# Biaxial strain in its plane needed to reach a target minimum direct gap in GeBiSbTe4 (single layer)

The task is to find the biaxial strain in its plane at which GeBiSbTe4 (single layer) has a minimum direct gap of 0.505 eV, to within 0.020 eV. The calculations use HLE17 in VASP. Before these calculations, the structures had been relaxed with another method, HSE06. Calculations are available only at the following settings: 0, +1.2, +2.4 and +3.6 %.

At 0 %, the starting point, the result is 0.627 eV. The search began at one boundary of the settings, where the value proved too high. Moving to the only side left, it tries +2.4 % and finds 0.448 eV. Drawing a straight line through the last two points gives about +1.6 % for the target. The nearest setting we can use is +1.2 %. It gives 0.543 eV. Between +1.2 % and +2.4 %, two adjacent settings, the computed value passes 0.505 eV, but neither result is within the tolerance. +1.2 % is the closer one, with 0.543 eV. Interpolating linearly, the target would be reached at about +1.7 %.

All runs discussed so far are collected in the following table, in the order they were made.

<table>
<tr><th>strain (%)</th><th>minimum direct gap (eV)</th></tr>
<tr><td>0</td><td>0.627</td></tr>
<tr><td>2.4</td><td>0.448</td></tr>
<tr><td>1.2</td><td>0.543</td></tr>
</table>